Which of 9 crystals of space group P-6 that contain arsenic has a lattice parameter c of 3.894 Å, within 0.030 Å? We calculated the lattice parameter c for one candidate at a time with PBE in VASP.

The candidates with their known mean atomic mass:

| candidate | mean atomic mass (u) |
|---|---|
| Tm2Co12As7 | 74.7 |
| Ba3Hg3As2P | 132.7 |
| Nd2Ni12As7 | 72.2 |
| Nd2Fe12As4P3 | 64.3 |
| Sr3Hg3As2P | 116.2 |
| Mg3Hg3As2P | 95.1 |
| Nd2Fe3Ni9As7 | 71.8 |
| Tb2Mn3Ni9As7 | 73.1 |
| Ca3Hg3As2P | 100.3 |

For crystals of space group P-6 that contain arsenic, earlier results show that a higher mean atomic mass mostly goes with a larger lattice parameter c. The choice of candidate follows this.

First up is Mg3Hg3As2P: its lattice parameter c comes out at 4.223 Å. That is too high, so next is a crystal with a lower mean atomic mass: Nd2Ni12As7, at 72.2 u. It gives 3.895 Å. This meets the target of 3.894 Å, so it is the crystal in question.